**Finding the biaxial strain in the (10-10) plane at which Li2Mg3Au (P-3m1) has a given volume per atom**

Find the biaxial strain in the (10-10) plane for which the volume per atom of Li2Mg3Au (P-3m1) equals 17.44 Å³, within 0.04 Å³. The calculations use PBEsol and run in GPAW. Calculations are available only at -1.5, -0.75, 0, +0.75 and +1.5 %.

First, a run at 0 %. This gives 17.86 Å³. The value so far is too high. We know that stretching a crystal usually gives it more volume. So the next setting is -1.5 %, on the side this points to. It gives 17.47 Å³. This value is close enough to the target of 17.44 Å³. The search stops here.